### Exercise: screening crystals that contain titanium by density of states near the Fermi level

Calculations with PBEsol in VASP, one candidate at a time, are used to find which of 13 crystals that contain titanium has a density of states near the Fermi level of 0.544 states/eV per atom, within 0.040 states/eV per atom.

For each candidate, the mean nearest-neighbour distance is available from earlier calculations, as listed here.

| candidate | structure | mean nearest-neighbour distance (Å) |
|---|---|---|
| TiAg | P-3m1 | 2.80 |
| HfTiC2 | P4/mmm | 2.23 |
| Ti2NCl | P-3m1 | 2.22 |
| TiMnPb2O6 | P4/mmm | 2.07 |
| Ti9Nb | P-6m2 | 2.83 |
| ScTi2BiO6 | R3 | 2.04 |
| TiTaWSi6 | P2 | 2.53 |
| BaTiS3 | cubic perovskite | 2.58 |
| TiAl | P2/m | 2.71 |
| TiSe | Pnma | 2.51 |
| TiZn2Ni | Heusler | 2.56 |
| TiWO4 | I-4m2 | 1.95 |
| TiNb | Pmm2 | 2.69 |

For crystals that contain titanium, earlier results suggest that the density of states near the Fermi level tends to be higher when the mean nearest-neighbour distance is larger. We let this guide the search.

A calculation for Ti9Nb comes first and yields 1.242 states/eV per atom. We are above the target, so we move to HfTiC2, with a smaller mean nearest-neighbour distance of 2.23 Å. Its result is 0.150 states/eV per atom. A straight line through the last two results puts the target at a mean nearest-neighbour distance of about 2.45 Å. Of the remaining crystals, TiSe comes nearest (2.51 Å), and it gives 0.546 states/eV per atom. The result fits the target of 0.544 states/eV per atom, so this is the crystal we wanted. In all, the search took three runs.